Candidates: 8 crystals of two elements. The minimum direct gap of each is calculated in turn with N12-SX in VASP 6.6.1 until one reaches 5.62 eV within 0.20 eV. Structural relaxation was done separately, with r2SCAN, prior to these calculations. The candidates and their known mean atomic mass values are as follows.

\begin{tabular}{lrr}
\hline
candidate & structure & mean atomic mass (u) \\
\hline
MgO & CsCl type & 20 \\
SiS2 & P3\_221 & 31 \\
GaN & wurtzite & 42 \\
LaAs2 & P2\_1/c & 96 \\
SiGe3 & P-3m1 & 61 \\
GaP & zinc blende & 50 \\
SiO2 & P3\_221 & 20 \\
SiSe2 & P3\_221 & 62 \\
\hline
\end{tabular}

Guide for crystals of two elements: a higher mean atomic mass mostly means a smaller minimum direct gap, according to earlier results.

First run: SiSe2, giving 2.77 eV.

To raise the value, a crystal with a lower mean atomic mass is taken: SiS2, at 31 u. Its result is 3.80 eV.

Since the value falls short of the target, MgO is chosen next for its lower mean atomic mass of 20 u. Result: 5.71 eV.

This crystal meets the target of 5.62 eV within tolerance. The search ends after three runs.